The question is at which pressure the density of TeO3 (R-3c) reaches 6.8 g/cm³, within 0.1 g/cm³. I answer it with PET-MAD-S 1.6 calculations in UPET 0.3.1. The protocol allows runs at 0, 5, 10 and 15 GPa and at no other settings.

I begin with a run at 0 GPa and obtain 6.3 g/cm³. So far the value is too low. It is known that pressure raises the density. I therefore choose 5 GPa as the next setting and obtain 6.6 g/cm³. The linear estimate from the last two runs is about 8.3 GPa. The closest setting is 10 GPa. It gives 6.8 g/cm³. With this the target is met, and I close the search after three runs.